This section finds, by PBE calculations in CP2K, the biaxial strain in the (010) plane at which the volume per atom of Ir3Te5Se (Cm) comes within 0.050 Å³ of 23.817 Å³. Calculations are available only at -1.6, -0.8, 0, +0.8 and +1.6 %.

The first run, at 0 %, gives 24.329 Å³. The result is too high. The next setting, -1.6 %, was taken on the side indicated by the fact that stretching a crystal usually gives it more volume. It gave 23.799 Å³. This meets the target within the tolerance. No further runs were made.